## Search over the share of Mn replaced by W for a specified density in MnB2 (R-3m)

Target: a density of 11.0 g/cm³ for MnB2 (R-3m), within 0.4 g/cm³. The setting varied is share of Mn replaced by W, and each run is carried out with PBEsol in GPAW 26.7.0. Calculations can be carried out only at 0, 50, 75 and 100 %, so any answer is restricted to these settings.

The first run, at 50 %, gives 9.3 g/cm³. Since the value is too low and one run gives no sense of direction, 0 % is tried next. The result is 5.6 g/cm³.

A linear estimate from the last two results puts the target at roughly 73 %, so the next run is at 75 %. It gives 11.0 g/cm³. As this falls within the tolerance, the search is complete after three runs.

Each run discussed in this section appears in the table below, listed in the order in which it was made.

```
share replaced (%)  density (g/cm³)
50                              9.3
0                               5.6
75                             11.0
```